Finding a crystal with a given Debye temperature among crystals of space group P4/mmm

Below, 10 crystals of space group P4/mmm are examined one at a time until one has a Debye temperature within 20.0 K of 366.9 K. Each Debye temperature is calculated with PBEsol in the unnamed plane-wave code. Earlier calculations provide the mean nearest-neighbour distance for all candidates. They are collected here.

| candidate | mean nearest-neighbour distance (Å) |
|---|---|
| Ti2AlW | 2.72 |
| HfTiCO | 2.19 |
| Ca2TiFeO6 | 2.02 |
| Mg2TaPt3 | 2.76 |
| NaLaTi2O6 | 2.08 |
| TiVB2 | 2.18 |
| AlRh2W | 2.60 |
| Ti4Al3CoCu8 | 2.54 |
| NaLaZr2O6 | 2.21 |
| NaLaHf2O6 | 2.19 |

The choice is guided by what earlier results show for crystals of space group P4/mmm: where the mean nearest-neighbour distance is larger, the Debye temperature is mostly lower.

1. First we calculate NaLaZr2O6, which gives 529.4 K.
2. Since the result exceeds the target, the next choice is AlRh2W, whose mean nearest-neighbour distance of 2.60 Å is larger. It yields 475.4 K.
3. The value is too high, which points to a larger mean nearest-neighbour distance. The next choice, Mg2TaPt3 at 2.76 Å, yields 320.1 K.
4. Drawing a straight line through the last two results, we expect the target near a mean nearest-neighbour distance of 2.71 Å. Ti2AlW, with 2.72 Å, is the nearest remaining candidate and gives 415.3 K.

No candidate was found. Going by the results collected and the rule used to choose candidates, a crystal that meets the target would have a mean nearest-neighbour distance between 2.72 Å and 2.76 Å. None of the candidates still untried falls there. The best result, 320.1 K, belongs to Mg2TaPt3.